Which biaxial strain in the (0001) plane brings SrPtSb (P-6m2) to the wanted Fermi velocity?

The task is to find the biaxial strain in the (0001) plane that brings the Fermi velocity of SrPtSb (P-6m2) to 6.26 ×10⁵ m/s, within 0.01 ×10⁵ m/s. Calculations with PBEsol in the unnamed plane-wave code answer it. We restrict the search to -0.75, 0, +0.75 and +1.5 %, since the setup allows runs at these settings only.

We start at 0 % and get 6.23 ×10⁵ m/s. We are below the target, but one result cannot show the direction. A second run at +1.5 % gives 6.07 ×10⁵ m/s. The last step goes the wrong way, so we turn to -0.75 %, on the other side. It gives 6.26 ×10⁵ m/s. The result matches 6.26 ×10⁵ m/s within the tolerance, and the search stops after three runs.